Calculations in Quantum ESPRESSO 7.5 with PBEsol are used here. They should find the biaxial strain in the (001) plane at which Li2CN2 (I4/mmm) reaches an elastic constant C11 of 58.3 GPa, within 0.5 GPa. Only a limited set of settings is available. It consists of -3, -1.5, 0, +1.5 and +3 %.

We start at +1.5 %. The result is 60.8 GPa. Above target. To learn which way to move, a second run is made at -1.5 %. It gives 65.9 GPa. The linear estimate from the last two runs is +3.0 %. Nearest to that is +3 %, which gives 58.4 GPa. It meets the tolerance. In total the search took three runs.

For reference, every run is listed below in sequence.

| strain (%) | C11 (GPa) |
|---|---|
| 1.5 | 60.8 |
| -1.5 | 65.9 |
| 3 | 58.4 |